**Worked example: finding the biaxial strain in the (001) plane at which SiGe (Pmna) reaches a chosen volume per atom**

Here is a search problem. For SiGe (Pmna), at which biaxial strain in the (001) plane does the volume per atom come to 20.692 Å³ within 0.050 Å³? The runs use Tersoff in LAMMPS. For this exercise, a calculation can be done at -3, -2, -1 and 0 %, but not in between or beyond these values.

As a starting point we take 0 %, which gives 21.270 Å³. The current value is too high, and stretching a crystal usually gives it more volume. Both together point to -2 % as the next setting. Running it gives 20.779 Å³.

Since the last change went the right way but not far enough, the next setting is -3 %. It gives 20.537 Å³. Here the search runs out of settings. Between the neighbours -3 % and -2 % the result passes through 20.692 Å³, but neither lands within the tolerance. We report -2 % as the closest, with 20.779 Å³, and note that a straight line between the two results meets the target at about -2.4 %.